Our target is an effective hole mass of 0.14 mₑ, with a tolerance of 0.01 mₑ, somewhere among 12 crystals that contain aluminium. We calculate the candidates one by one with WC in GPAW. The geometries used here come from an earlier relaxation with PBE.

The table below lists the band gap of every candidate, as known from earlier calculations.

```
candidate	band gap (eV)
Al5Sb2AsP2 (P1)	1.141
AlGaAg2Te4 (I-4)	0.476
Al5Sb2As2P (C2)	1.159
AlGaSbP (I2_12_12_1)	0.348
AlInP2 (R3m)	1.278
Al3GaB2AsP5 (Cm)	0.687
Al4Ga3As6P (Cm)	1.101
AlAgTe2 (I-42d)	0.931
Al3GaB2As6 (Cm)	0.303
AlN (wurtzite)	3.951
HfAl2SnO6 (P4/mmm)	1.618
AlGa3In2N6 (Cm)	0.964
```

Among crystals that contain aluminium, a larger band gap has mostly gone with a larger effective hole mass in earlier results, and the search uses this to choose the next candidate.

The first candidate is Al5Sb2As2P, and its effective hole mass comes out as 0.24 mₑ.

The target lies below this result, so the search continues with AlGaSbP, which has a smaller band gap of 0.348 eV. It yields 0.14 mₑ.

Since this matches 0.14 mₑ within the tolerance, the search ends with this crystal.